# The strain along [1-100] under uniaxial stress that gives Mn3Pt (P6_3/mmc) a chosen volume per atom

This entry finds the strain along [1-100] under uniaxial stress at which the volume per atom of Mn3Pt (P6_3/mmc) reaches 11.478 Å³, within 0.010 Å³. Calculations with LDA in the unnamed plane-wave code supply each value. Only the settings 0, +1.5, +3 and +4.5 % are available for this search.

The initial setting is 0 %, and the result is 11.225 Å³. So far the result is too low, and stretching a crystal usually gives it more volume. The next run therefore uses +3 % and yields 11.391 Å³. By a linear estimate from the last two runs, the target lies at about +4.6 %. At the nearest setting, +4.5 %, the result is 11.473 Å³. The value falls within the tolerance of the target, which ends the search.